For Si3Ge3N8 (Pm), we look for the strain along [100] under uniaxial stress giving a transverse strain of -0.406 %, accepting results within 0.040 %. The calculations use PBEsol in VASP. The workflow supports runs at the following settings only: -1.5, -0.75, +0.75 and +1.5 %.

Starting at +0.75 % gives a value of -0.214 %. At this point the result is too high. It is known that a crystal that is stretched in one direction usually shrinks across it, so the search moves to +1.5 %, obtaining -0.425 %. With this value inside the tolerance, the workflow finishes. For reference, interpolating between runs places exactly -0.406 % at around +1.432 %.